# Screening crystals that contain vanadium for a particular density of states near the Fermi level

Here, 13 crystals that contain vanadium are candidates for a density of states near the Fermi level of 0.321 states/eV per atom, with a tolerance of 0.010 states/eV per atom. Their densities of states near the Fermi level are calculated singly with r2SCAN+rVV10, run in the unnamed plane-wave code, until one fits. Before these calculations, the structures were relaxed with a different method, PBE+D3(BJ). The table below gives the known mean atomic mass of every candidate.

```
candidate         mean atomic mass (u)
VAsSe2S2 (P3m1)                     58
VInSe2S2 (P3m1)                     65
VMnSe2S2 (P-6m2)                    55
VSnPbC (Pmm2)                       97
VBiSe2S2 (P3m1)                     80
VPSe2S2 (P3m1)                      51
VFeSe2S2 (P-6m2)                    55
VWS4 (P-6m2)                        61
VMoSeS3 (P3m1)                      54
HfVS4 (P2/m)                        60
VCoSe2S2 (P-6m2)                    55
VGaSe2S2 (P-6m2)                    57
ScVSe2S2 (P3m1)                     53
```

The choice of candidates is guided by a trend seen in earlier results for crystals that contain vanadium, in which a higher mean atomic mass is mostly accompanied by a higher density of states near the Fermi level. For VInSe2S2, the first crystal examined, the result is 0.411 states/eV per atom. The last result lies above the target, which points to a crystal with a lower mean atomic mass. VGaSe2S2, at 57 u, produces 0.484 states/eV per atom. Here the rule of thumb fails: VGaSe2S2 moves the result away from the target, showing that the mean atomic mass does not tell the whole story. The search carries on. With the value above the target, VPSe2S2 is chosen for its lower mean atomic mass of 51 u. Its result is 0.220 states/eV per atom. A linear estimate from the last two results gives a mean atomic mass of about 53 u. ScVSe2S2 is nearest among those left. Its mean atomic mass is 53 u, and it gives 0.267 states/eV per atom. The last result lies below the target, which points to a crystal with a higher mean atomic mass. VMnSe2S2, at 55 u, produces 0.324 states/eV per atom. With this value close to 0.321 states/eV per atom, the search has found its crystal after five runs.